Which of 13 films with (11-20) faces that contain carbon reaches a density of states near the Fermi level of 0.34 states/eV per atom, within 0.01 states/eV per atom? PBE calculations in Quantum ESPRESSO test one candidate at a time.

Earlier calculations give the mean nearest-neighbour distance of each candidate:

```
candidate         crystal structure   film  mean nearest-neighbour distance (Å)
NbSiC2(11-20)                  P3m1  6.4 Å                               1.8976
MoC(11-20)                  WC type  5.8 Å                               2.0903
ScTiCN(11-20)                   R3m  7.8 Å                               2.0856
MoSiC2(11-20)                   R3m  6.2 Å                               1.8817
GeSn3C2(11-20)                 P3m1  5.7 Å                               2.1071
Nb3VC2N2(11-20)               P-6m2  9.1 Å                               2.0470
HfNbC2(11-20)                 P-6m2  6.4 Å                               2.1410
Al2CS(11-20)                   R-3m  4.8 Å                               2.0421
TaNbC2(11-20)                 P-6m2  7.8 Å                               2.1488
TaVC2(11-20)                   R-3m  6.2 Å                               2.0294
ZrHfC2(11-20)                  R-3m  8.3 Å                               2.2550
ScVC2(11-20)                   R-3m  7.7 Å                               2.0573
Hf2Ti2CN3(11-20)               R-3m  4.7 Å                               2.1292
```

Among films with (11-20) faces that contain carbon, those whose mean nearest-neighbour distance is larger have mostly shown a higher density of states near the Fermi level in earlier results. The search uses this as a guide.

The first candidate, Nb3VC2N2(11-20), gives 0.57 states/eV per atom. This is too high. The next candidate should have a smaller mean nearest-neighbour distance. MoSiC2(11-20), at 1.8817 Å, gives 0.34 states/eV per atom. With this result the search has found its crystal, after two runs.